The strain normal to the plane of LiInCd2Se4 (I-42m) is to reach -4.34 %, within 0.40 %, by choice of the biaxial strain in the (001) plane. Runs use PBEsol in VASP 6.6.1. The available settings are limited to -3, -1.5, +1.5 and +3 %.

A first run at -3 % yields 3.92 %. The current value is too high. It is known that a crystal that is stretched in a plane usually gets thinner across it. The next setting is therefore +1.5 %, giving -2.04 %. The last two runs, joined by a straight line, put the target at about +3.2 %. The run at +3 %, nearest available, gives -4.19 %. This is within the tolerance. The search is complete after three runs.